Determination of the pressure required for a target minimum direct gap in NaZnHBr2 (Pmmm)

The aim was to identify the pressure at which NaZnHBr2 (Pmmm) has a minimum direct gap of 2.318 eV, within 0.007 eV. To this end, PBEsol calculations were carried out with GPAW. The search is limited to the values 0, 5, 10 and 15 GPa, at which calculations can be performed.

At 0 GPa, a value of 2.357 eV was obtained.

The first run sat at the edge of the available settings and exceeded the target. The search therefore moved inward to 5 GPa, where the result was 2.314 eV. This is within the tolerance, and the search was therefore ended.